Tuning the mean nearest-neighbour distance of Si5Ge (C2/m) by strain along [010] under uniaxial stress

At which strain along [010] under uniaxial stress does the mean nearest-neighbour distance of Si5Ge (C2/m) come to 2.3520 Å, within 0.0005 Å? I settle this with PET-OMAD-S calculations in UPET 0.3.1. The protocol allows runs at -2, -1, 0, +1 and +2 % and at no other settings.

I begin with a run at 0 % and obtain 2.3546 Å. The result so far is too high. Since stretching a crystal usually moves its atoms apart, I move to -2 %, which gives 2.3467 Å.

The linear estimate from the last two runs is about -0.7 %. The closest setting is -1 %. It gives 2.3519 Å. The result lies within the tolerance. I end the search after three runs.